Target density for GaN (P4_2/mnm): scan of share of Ga replaced by Al

Calculations with PBEsol in VASP determine the share of Ga replaced by Al that brings the density of GaN (P4_2/mnm) to 3.82 g/cm³ within 0.10 g/cm³. The available settings are limited to 0, 25, 50, 75 and 100 %.

At 100 % the value is 3.12 g/cm³. Since the first run, at an extreme setting, fell short, the remaining candidates all lie on one side. 75 % gives 3.85 g/cm³.

That matches 3.82 g/cm³ within tolerance, and the search stops here, after two runs. The setting for exactly 3.82 g/cm³, interpolated between runs, is about 76.0 %.